This search concerns AlGaInP3 (P3m1): which biaxial strain in the (0001) plane gives a minimum direct gap of 0.86 eV, within 0.01 eV? Each run is a PBE calculation in ABINIT. The crystal structures had been relaxed with PBEsol before these calculations. The settings available for the runs are 0, +1, +2 and +3 %, and no others.

The first run, at 0 %, gives 1.14 eV. The value from the first run, made at the extreme setting, is too high. With only one direction left, we take +2 % next. The result is 0.97 eV. The linear estimate from the last two runs puts the target near +3.3 %. We run at +3 %, the closest setting available, and get 0.86 eV. With 0.86 eV at +3 %, the target is met. In total we needed three runs.